The question for Zn7Se3S4 (R3m) is which biaxial strain in the (0001) plane puts its mean nearest-neighbour distance at 2.370 Å, allowing 0.001 Å either way. We find out with Stillinger-Weber calculations in LAMMPS. Calculations were possible only at -0.8, 0, +0.8 and +1.6 %.

Starting with 0 %, we get 2.375 Å.

The value so far is too high. Since stretching a crystal usually moves its atoms apart, the next setting should lie on the side that corrects this, so we try −0.8 %, which gives 2.370 Å.

The result is within the tolerance, so the search is complete after two runs in total.